Identification of a crystal of prescribed entropy at 298 K among crystals of space group I4/mmm

An entropy at 298 K of 32.65 J/(K·mol of atoms), to within 0.80 J/(K·mol of atoms), is sought among 12 crystals of space group I4/mmm. One candidate at a time is calculated with PET-OMAD-S in UPET.

In the following table, the volume per atom known from earlier calculations is shown for each candidate.

```
candidate,volume per atom (Å³)
Ca2As,26.4
Nb2Mo,16.7
HfAl3,16.9
LuCu2Si2,14.8
HfTi2CN2,10.4
ZrHf2C3,12.4
TiH2,7.0
LuAu2,19.4
ScCo2Si2,13.2
TiGa3,15.2
Ti2Ag,16.5
Sc2Al5Rh,16.3
```

In earlier results for crystals of space group I4/mmm, the volume per atom and the entropy at 298 K mostly rise together: a larger volume per atom is accompanied by a higher entropy at 298 K. The choice of candidates follows this trend.

Starting with ZrHf2C3, the result is 20.25 J/(K·mol of atoms). Too low a value calls for a larger volume per atom, and LuAu2, with 19.4 Å³, is calculated next, yielding 48.90 J/(K·mol of atoms). A straight line through the last two results puts the target at a volume per atom of about 15.4 Å³. Of the candidates left, TiGa3 comes nearest, at 15.2 Å³. It gives 33.05 J/(K·mol of atoms). This is the crystal that was sought, and the search ends after three runs.